# A target density among crystals that contain sulfur

We search among 13 crystals that contain sulfur for one with a density of 3.53 g/cm³ within 0.10 g/cm³, computing one candidate at a time with PBEsol in VASP 6.6.1.

The following table gives the known mean atomic mass of each candidate:

```
candidate           mean atomic mass (u)
MgHg3S4 (Pm)                        94.3
Cd5SeS4 (Cm)                        76.9
BeS2 (Cccm)                         24.4
Ni2SO (P3m1)                        41.4
MgCd2HgSe2S2 (Pm)                   84.0
SnPb7Se4S4 (Cmmm)                  125.8
TiMnCu2S4 (I-42m)                   44.8
ScAlGaInS6 (Cm)                     44.9
ZnCdSeS (Pm)                        72.2
BaNiTeS (Pmm2)                      88.9
Ge8Te7S (Pmmm)                      94.1
MgZnSeS (P3m1)                      50.2
Zn2Cd4Se3S3 (P3m1)                  76.1
```

Among crystals that contain sulfur, a higher mean atomic mass mostly goes with a higher density, according to earlier results. We use this to pick the next candidate.

Candidate one is SnPb7Se4S4, which yields 7.79 g/cm³. Since the result is too high, we go to a lower mean atomic mass: ScAlGaInS6, at 44.9 u, gives 3.51 g/cm³. This crystal is the one the search looks for, and the search ends after two runs.